### Tuning the transverse speed of sound of Ga8SbP7 (Cm) through the share of Ga replaced by Al

At which share of Ga replaced by Al does the transverse speed of sound of Ga8SbP7 (Cm) come to 2.7 km/s, within 0.1 km/s? This is answered with calculations using SevenNet-0 in SevenNet. At settings other than 12.5, 62.5, 75 and 100 %, no runs could be done.

The search begins at 75 %, and the result there is 3.2 km/s. This is too high, and one run does not show which way to go, so a second run is made at 62.5 %. It gives 3.1 km/s.

A straight line through the last two runs reaches the target at about 13 %. The nearest available setting is 12.5 %, which gives 2.7 km/s. This meets the target within the tolerance, which ended the search.